Finding the share of In replaced by Al at which In4BP5 (Cm) reaches a chosen formation energy

For In4BP5 (Cm), we look for the share of In replaced by Al that brings the formation energy to -0.363 eV/atom, allowing a tolerance of 0.020 eV/atom. Each run is a calculation with PBE in VASP. It is worth stating the constraint explicitly: the only settings available for runs are 0, 25, 50, 75 and 100 %.

The first run, at 25 %, gives -0.182 eV/atom. The value is above the target. With a single point the direction is not yet known, so a second run follows at 75 %. It gives -0.368 eV/atom. That meets the tolerance, and we can stop after two runs. For exactly -0.363 eV/atom, interpolation between the runs gives a setting of about 73.7 %.